### Tuning the lattice parameter a of NaSn2As2 (R-3m) by pressure

The goal is a lattice parameter a of 3.98 Å for NaSn2As2 (R-3m), within 0.01 Å. The setting varied is the pressure. Calculations use PET-OMAD-S in UPET 0.3.1. Runs are possible only at the following settings: 0, 1, 2 and 3 GPa.

A first calculation is made at 0 GPa. It returns 4.00 Å. The current value is too high. It is known that pressure usually shortens the lattice parameters. The search therefore moves to 1 GPa, which gives 3.98 Å. With 3.98 Å, the run at 1 GPa satisfies the target. No further runs are needed. The search used two runs.